For a set of 11 crystals that contain yttrium, a candidate with an effective hole mass of 1.82 mₑ, within 0.05 mₑ, was sought. The calculations were performed with CP2K and PBE, one candidate at a time. The structures used here were obtained from a preceding relaxation with PBEsol.

Values of the band gap are available from earlier calculations for all candidates and are collected in the following table.

```
candidate	band gap (eV)
YScIn2N4 (Cm)	1.243
Y4TeSeO4 (Cmmm)	1.607
YAl3In2N6 (P3m1)	1.157
Li4YTaO6 (C2)	4.094
YSc4Al2N7 (Cm)	0.431
LuY5Ta2O14 (C2/m)	3.477
YAlGa2N4 (Pm)	1.348
La2Y2ScAl3O12 (P-4)	3.494
YTaO4 (P2_1)	3.158
Y3BiSe2O4 (Amm2)	1.793
YSc2InN4 (Cm)	0.752
```

For crystals that contain yttrium, earlier results indicate that the effective hole mass is mostly larger when the band gap is larger. This relation was applied in selecting the candidates.

Initially, YSc4Al2N7 was calculated, and its effective hole mass was found to be 0.45 mₑ.

The result lay below the target. Accordingly, a candidate with a larger band gap was selected, namely LuY5Ta2O14 (3.477 eV), which gave 2.24 mₑ.

A straight line through the last two results put the target at a band gap of about 2.762 eV. Of the candidates left, YTaO4 came nearest, at 3.158 eV, and gave 1.81 mₑ.

Since this result lies within the tolerance, the search was concluded with this crystal.